We want the biaxial strain in the (110) plane at which MgIn4HgS8 (F-43m) has an effective hole mass of 1.03 mₑ, to within 0.02 mₑ. The runs below use r2SCAN in VASP. Only the settings 0, +1.5, +3 and +4.5 % can be used here, so any value in between has to be judged from these runs.

We start at 0 %. This gives 1.20 mₑ. Starting from an extreme setting, the first result was too high. Settings on that side are exhausted by definition, so we move inward to +3 %. The result there is 0.98 mₑ. Between 0 % and +3 % the value crosses the target, so we run at +1.5 % and get 1.07 mₑ. Neither +1.5 % nor +3 % gives a result within the tolerance, although the target of 1.03 mₑ falls between them and no setting lies in between. The nearer one is +1.5 %, with 1.07 mₑ. Linear interpolation suggests the target would be reached at about +2.2 %.